Finding the biaxial strain in the (0001) plane at which MnFeTe2 (P-3m1) reaches a target Fermi velocity

At which biaxial strain in the (0001) plane the Fermi velocity of MnFeTe2 (P-3m1) comes to 3.675 ×10⁵ m/s, within 0.010 ×10⁵ m/s, is settled here by calculations with PBE in SIESTA 5.4.2. All calculations start from structures relaxed earlier with PBEsol. Within this work, runs are possible at -1, -0.5, 0, +0.5 and +1 % and at no other settings.

A first run is made at 0 % and gives 3.648 ×10⁵ m/s. This is too low, and a single run does not show which way to go, so a second run is made at -1 %. It gives 3.526 ×10⁵ m/s. Going the other way, the next run is at +1 % and gives 3.731 ×10⁵ m/s. Linear estimation from the last two runs gives about +0.45 %. Of the available settings, +0.5 % lies nearest, and it yields 3.696 ×10⁵ m/s. Neither of the adjacent settings 0 % and +0.5 % meets the tolerance, although the target of 3.675 ×10⁵ m/s lies between their results. The closest result belongs to +0.5 %, with 3.696 ×10⁵ m/s. A linear estimate between the two puts the crossing at roughly +0.28 %.